Identification of a crystal of prescribed net spin moment per atom among crystals that contain iron

Calculations with LAK in VASP were performed for one candidate at a time, in order to identify among 12 crystals that contain iron one whose net spin moment per atom is 1.8 μB, within 0.1 μB. The following table gives the density of states near the Fermi level of the candidates, taken from earlier calculations.

```
candidate                  DOS within 0.2 eV of the Fermi level (states/eV per atom)
FePd3 (Cu3Au type)                                                              0.52
Sr2ZrFeO6 (Fm-3m)                                                               0.42
Fe2NiSn (F-43m)                                                                 0.39
Fe2Ni (antifluorite)                                                            0.65
Fe3Ni2Pt (P4/mmm)                                                               0.73
LaFeO3 (cubic perovskite)                                                       0.20
FePt3 (Cu3Au type)                                                              0.51
Sr2HfFeO6 (Fm-3m)                                                               0.43
Fe3Pd2Pt (P4/mmm)                                                               0.59
BiFeO3 (cubic perovskite)                                                       0.20
Sr2FeSnO6 (Fm-3m)                                                               0.14
Fe2IrSn (F-43m)                                                                 0.60
```

Earlier results for crystals that contain iron show that those with a higher density of states near the Fermi level mostly have a larger net spin moment per atom. This relation was used to guide the choice of candidates.

The calculation for FePd3, taken first, gave 1.1 μB.

As the value fell short of the target, Fe3Ni2Pt, whose density of states near the Fermi level is higher at 0.73 states/eV per atom, was calculated next and gave 1.8 μB.

This crystal is thus the one that was looked for, and no further candidates were calculated.